# Screening crystals of space group I-42d for a target band gap on the k-point mesh

Among 9 crystals of space group I-42d, a crystal with a band gap on the k-point mesh of 0.87 eV, within 0.10 eV, was sought. Candidates were calculated one after another using r2SCAN in VASP 6.6.1. These calculations started from structures that had already been relaxed with PBE+U. A gap below 0.1 eV counts as zero.

Each candidate is listed below with its mean atomic mass, which was known before the search.

| candidate | mean atomic mass (u) |
|---|---|
| NiSb2F12 | 35.35 |
| Cs5FeCo2O6 | 66.73 |
| K5VFe2O6 | 32.44 |
| Cs2Mn4O9 | 41.97 |
| MnAs2F12 | 28.85 |
| MgV2F12 | 23.61 |
| Cs5Mn2FeO6 | 66.16 |
| Rb5Mn2FeO6 | 49.22 |
| K5Mn2FeO6 | 32.66 |

Candidates were picked using a trend seen in earlier results for crystals of space group I-42d, where those with a higher mean atomic mass mostly showed a smaller band gap on the k-point mesh.

1. NiSb2F12 was calculated first and gave 2.76 eV.
2. The result was above the target, so the next candidate had a higher mean atomic mass. This was Cs5Mn2FeO6 (66.16 u), which gave 0.82 eV.

The tolerance was met with this crystal, and the search ended.